We search 10 crystals of space group P3m1 that contain oxygen for one with a formation energy of -0.51 eV/atom, within 0.05 eV/atom. One candidate at a time is calculated with rVV10 in the unnamed plane-wave code.

The table below lists the mean atomic mass of each candidate, which is already known.

```
candidate,mean atomic mass (u)
MgGe2SnO5,41
HfCdGe2O5,57
MgZrGe2O5,38
PtTeO,113
MgSiGe2O5,31
MgZn2Sn3O6,51
CdGe2SnO5,51
PtSO,81
ZnGe2SnO5,45
MgGe2PbO5,51
```

Among crystals of space group P3m1 that contain oxygen, a higher mean atomic mass mostly goes with a higher formation energy, as earlier results show. We use this to choose among the candidates.

The first calculation is for PtTeO and gives -0.32 eV/atom.

The result is above the target. The next choice is a crystal with a lower mean atomic mass: HfCdGe2O5, at 57 u. It gives -1.69 eV/atom.

The result is below the target. The next choice is a crystal with a higher mean atomic mass: PtSO, at 81 u. It gives -0.50 eV/atom.

No further crystals need to be checked, because this result is within the tolerance. This crystal is the one that was looked for.